## Share of Se replaced by S needed for a chosen formation energy in Bi4TeSe5 (C2/m)

Target: a formation energy of -0.3666 eV/atom for Bi4TeSe5 (C2/m), within 0.0010 eV/atom. I vary the share of Se replaced by S and calculate with PBE+D3(BJ), using VASP. I can only run the calculation at 0, 40, 60, 80 and 100 %.

I begin with 40 % and get -0.3563 eV/atom.

Too high. One run does not show which way to go, so I try 60 %. It gives -0.3663 eV/atom.

60 % meets the target with -0.3663 eV/atom. I needed two runs.